Biaxial strain in the (010) plane required for a target volume per atom in Al5In3Sb4As2P2 (Cm)

The biaxial strain in the (010) plane at which the volume per atom of Al5In3Sb4As2P2 (Cm) reaches 26.74 Å³, within 0.04 Å³, is sought by calculations with PBEsol in VASP. Runs are restricted to -0.8, 0, +0.8 and +1.6 %.

A value of 27.00 Å³ results from the initial run at 0 %. Because stretching a crystal usually gives it more volume, and the value so far is too high, the search was moved to −0.8 %. A value of 26.72 Å³ was found. This lies within the tolerance of the target, and the search is stopped here.